### Selecting among crystals of space group Cmmm by their effective electron mass

The question here is which of 9 crystals of space group Cmmm has an effective electron mass of 0.31 mₑ to within 0.02 mₑ. We calculate the effective electron mass candidate by candidate with r2SCAN+D3(BJ), using the unnamed plane-wave code. We start from the minimum direct gap values of the candidates, which earlier calculations have already provided.

```
candidate  minimum direct gap (eV)
SnSiO4                        3.11
GaAuF4                        0.83
SnBr2F2                       1.94
TiSiO4                        1.50
HfGeO4                        2.29
ZrGeO4                        2.01
ScAuF4                        1.37
AlAuF4                        1.24
InAuF4                        0.30
```

Earlier results for crystals of space group Cmmm show that those with a larger minimum direct gap mostly have a smaller effective electron mass, and we use this to guide the choice among them.

First in line is ZrGeO4. Its effective electron mass is 0.41 mₑ. Being above the target, this calls for a candidate with a larger minimum direct gap. HfGeO4, at 2.29 eV, gives 0.37 mₑ. The result exceeds the target, which points to a larger minimum direct gap. We therefore take SnSiO4 (3.11 eV) and obtain 0.30 mₑ. This meets the target of 0.31 mₑ within the tolerance, so the search ends with this crystal.